Finding the strain along [110] under uniaxial stress at which TaNb3B4 (Pm-3m) reaches a target density

This section seeks the strain along [110] under uniaxial stress that brings the density of TaNb3B4 (Pm-3m) to 8.71 g/cm³, within 0.01 g/cm³. The calculations are done with PBEsol in the unnamed code. Only the settings -1.6, -0.8, 0, +0.8 and +1.6 % were available for the runs.

Starting at 0 %, the calculation gives 8.74 g/cm³.

It is known that stretching a crystal usually lowers its density. With the present value too high, the next run therefore uses +1.6 %, which yields 8.67 g/cm³.

Linear estimation from the last two runs gives about +0.69 %. Of the available settings, +0.8 % lies nearest, and it yields 8.70 g/cm³.

Here the tolerance is met, and the search stops after three runs in total.

For reference, every run discussed in this section is collected in the following table in chronological order.

```
strain (%)  density (g/cm³)
0                      8.74
1.6                    8.67
0.8                    8.70
```